The question is at which strain along [11-20] under uniaxial stress the Fermi velocity of MoP (WC type) reaches 6.157 ×10⁵ m/s, within 0.007 ×10⁵ m/s. It is answered by PBE calculations in VASP 6.6.1. No settings other than -1.5, -1, -0.5 and 0 % are accessible for the runs.

A starting run at 0 % yields 6.020 ×10⁵ m/s.

Too low a value was returned by the first run, made at an extreme setting. This left settings on a single side, of which -0.5 % was taken next. It gave 6.070 ×10⁵ m/s.

Linear estimation from the last two runs points to about -1.37 %, so -1.5 % is used as the nearest setting. This yields 6.153 ×10⁵ m/s.

The target of 6.157 ×10⁵ m/s is reached within the tolerance. No further settings were tried.

A complete list of the runs described above is given in the following table, in order of execution.

\begin{tabular}{lr}
\hline
strain (\%) & mean Fermi velocity (×10⁵ m/s) \\
\hline
0 & 6.020 \\
-0.5 & 6.070 \\
-1.5 & 6.153 \\
\hline
\end{tabular}